### Minimum direct gap of CdTe (zinc blende) as a function of thickness of a film with (110) faces

The target is a minimum direct gap of 1.226 eV for CdTe (zinc blende), with a tolerance of 0.040 eV. The setting varied is thickness of a film with (110) faces, and each point is calculated with LDA in GPAW 26.7.0. The crystal structures had been relaxed with PBE before these calculations. The accessible settings are limited to 4.7, 7, 9.4 and 11.7 Å.

A first calculation at 4.7 Å returns 1.811 eV. Too high a value from the first run, made at the outermost setting, leaves one side to search. Running 7 Å next yields 1.310 eV. The last step helped but fell short. The run at 9.4 Å, further along, gives 1.214 eV. That matches the target of 1.226 eV within the tolerance, and the search stops here.